Among 8 crystals that contain lead, which one reaches an effective hole mass of 0.832 mₑ, to within 0.050 mₑ? Candidates are calculated one by one with PBEsol in GPAW. The following table shows the band gap of the candidates, as obtained in earlier calculations.

```
candidate	band gap (eV)
Zn5PbSe6 (P3m1)	0.495
SrTi2PbO6 (I4mm)	1.915
CdPbF4 (P4/mmm)	2.845
Sc2SnPbO6 (Pmm2)	0.935
Si2SnPbO8 (Pmmm)	0.876
Sr2ZrPbO6 (P4/m)	1.538
Sn2Pb4Sb2O13 (Imm2)	1.236
Cd2PbS3 (Cc)	1.804
```

Earlier results for crystals that contain lead show that those with a larger band gap mostly have a larger effective hole mass. This guides the choice of the next candidate.

1. Starting with Sn2Pb4Sb2O13, the effective hole mass is 2.893 mₑ.
2. Above target. The next choice is Zn5PbSe6, with a smaller band gap of 0.495 eV, giving 0.408 mₑ.
3. A linear estimate from the last two results gives a band gap of about 0.621 eV. The closest remaining candidate is Si2SnPbO8 (0.876 eV). Its result is 1.443 mₑ.

Summary after three runs: the search found no crystal. With 0.832 mₑ as the target, the search rule and the results in hand place the wanted band gap between 0.495 eV and 0.876 eV, and no remaining candidate has a value there. The closest result was 0.408 mₑ, for Zn5PbSe6.